Here the target is a mean nearest-neighbour distance of 2.0705 Å for K2Li3GaO4 (P2_1/c), within 0.0004 Å, and the quantity we vary is the biaxial strain in the (001) plane. Calculations are done with PBE in VASP. Keep in mind that calculations are available only at -1.6, -0.8, 0, +0.8 and +1.6 %, so the answer has to be one of these settings.

We start at −0.8 % and obtain 2.0748 Å. So far the result is too high. Recall that stretching a crystal usually moves its atoms apart. Following that, we try −1.6 % next and obtain 2.0703 Å. This meets the target of 2.0705 Å within the tolerance, so no further runs are needed.